The aim is to find the biaxial strain in the (001) plane at which SnO2 (rutile) has a band gap of 1.54 eV to within 0.01 eV, using MS2 in GPAW. The geometries used here come from an earlier relaxation with PBEsol. The settings open to us are limited to -1.5, -1, -0.5 and 0 %.

We started at 0 %, which gives 1.40 eV. Starting from an extreme setting gave a value below the target. That leaves only the settings on one side, and -1 % comes next, at 1.49 eV.

From the last two runs, a linear estimate gives roughly -1.56 %. The run at -1.5 %, the closest available, yields 1.54 eV. Close enough to 1.54 eV, so the search is complete.

The runs described above are listed below in the order in which they were carried out.

| strain (%) | band gap (eV) |
|---|---|
| 0 | 1.40 |
| -1 | 1.49 |
| -1.5 | 1.54 |